## Tuning the band gap of CaH2O2 (P-3m1) by biaxial strain in the (0001) plane

At which biaxial strain in the (0001) plane does CaH2O2 (P-3m1) have a band gap of 5.81 eV, to within 0.02 eV? We address this with HSE06 calculations in Quantum ESPRESSO. The geometries used here come from an earlier relaxation with PBE+D3(BJ). The set of possible settings was limited to 0, +1.5, +3 and +4.5 %.

At 0 %, the calculation yields 5.94 eV. Since the first setting lies at one end of the range, a result that is too high leaves only one side open. The search moves to +1.5 %. This run gives 5.81 eV. This value meets the target of 5.81 eV within the tolerance. The search is complete.